Among 10 crystals of three elements, the task is to find one with a density of 4.38 g/cm³, within 0.10 g/cm³. Candidates were run with PBE in the unnamed plane-wave code, one by one. The candidates are listed below together with their mean atomic mass, which was already available.

```
candidate	structure	mean atomic mass (u)
Zr2MnN2	R-3m	53.1
TaBiTe4	Cmmm	150.1
CsRh3H4	Pm-3m	55.7
SrHfSb2	P6/mmm	127.4
SrRhB3	Cmmm	44.6
GdIrF	P4/nmm	122.8
KMgPd3	P4/mmm	76.5
NaScSe2	P4/nmm	56.5
CaBC	P6_3/mmc	21.0
LaNiI	P4/mmm	108.2
```

For crystals of three elements, previous calculations suggest a simple rule: where the mean atomic mass is higher, the density is mostly higher. The next candidate is picked accordingly.

A first calculation for CsRh3H4 yields a density of 6.37 g/cm³. The result lies above the target. We therefore moved to a lower mean atomic mass and tried CaBC (21.0 u), which gives 3.36 g/cm³. Drawing a straight line through the two most recent results gives a mean atomic mass of roughly 32.8 u. Among those left, SrRhB3 (44.6 u) is nearest, and its result is 5.18 g/cm³. The search aimed at 4.38 g/cm³ and ends here without a hit. The results so far, together with the rule used to choose candidates, put the mean atomic mass of the wanted crystal between 21.0 u and 44.6 u. No untried candidate lies in that window. Of the crystals computed, SrRhB3 came closest, with 5.18 g/cm³.